## Biaxial strain in the (010) plane as a handle on the density of Co13Rh3 (Cmm2)

In this exercise, the biaxial strain in the (010) plane is varied until the density of Co13Rh3 (Cmm2) lies within 0.1 g/cm³ of 10.4 g/cm³. The density is calculated with PBEsol in VASP. Keep in mind that calculations are possible at -2, -1, 0, +1 and +2 % only.

Starting at +1 %, the result is 10.0 g/cm³. So far the result is too low, and it is known that stretching a crystal usually lowers its density. The search therefore continues with 0 % and obtains 10.1 g/cm³. Next, a linear estimate from the last two runs gives about -3.0 %, so the run is made at -2 %. It gives 10.4 g/cm³. The target of 10.4 g/cm³ is now met within the tolerance, and the search is complete.